### Selecting a crystal by band gap from films that contain barium

I searched 11 films that contain barium for a band gap of 0.8 eV within 0.1 eV. The band gap of each candidate was computed individually with LDA in GPAW.

I list below the mean nearest-neighbour distance of the candidates, as known from earlier calculations.

| candidate | crystal structure | film | mean nearest-neighbour distance (Å) |
|---|---|---|---|
| Ba2SnO4(001) | – | 13 Å, Ba at the surface | 2.228 |
| BaSnS2(010) | P2_1/c | 5.9 Å | 2.650 |
| BaSnPbO4(001) | – | 13 Å, Pb at the surface | 2.202 |
| BaSrSnO4(001) | – | 13 Å, Sr at the surface | 2.202 |
| BaSi2(11-20) | P6/mmm | 8.1 Å | 2.704 |
| BaCO3(001) | Pnma | 4.4 Å | 1.546 |
| BaPb3(0001) | R-3m | 14.2 Å | 3.325 |
| Ba2SrS3(001) | – | 9 Å, Ba at the surface | 2.954 |
| Ba2PCl(11-20) | R-3m | 6.8 Å | 3.064 |
| BaZn2As2(010) | Pnma | 6.3 Å | 2.571 |
| BaS(110) | rock salt | 17.8 Å | 3.060 |

For films that contain barium, earlier results indicate that the band gap is mostly smaller where the mean nearest-neighbour distance is larger. I chose the candidates accordingly.

I began with Ba2SnO4(001), which gave 2.7 eV. This is too high, so I turned to a crystal with a larger mean nearest-neighbour distance: Ba2SrS3(001), whose mean nearest-neighbour distance is 2.954 Å. It gave 1.8 eV. With the result too high, a larger mean nearest-neighbour distance was called for, and BaPb3(0001) (3.325 Å) came next, giving 0.0 eV. From the last two results, a linear estimate pointed to a mean nearest-neighbour distance of about 3.160 Å. Among the remaining candidates, Ba2PCl(11-20) was closest, with 3.064 Å, and its result was 0.4 eV. With the result too low, a smaller mean nearest-neighbour distance was called for, and BaS(110) (3.060 Å) came next, giving 1.5 eV. The results and the search rule place the wanted crystal at a mean nearest-neighbour distance between 3.060 Å and 3.064 Å. Because no untried candidate lies in that range, the search ends here after five runs. Of the crystals computed, Ba2PCl(11-20) came nearest, at 0.4 eV.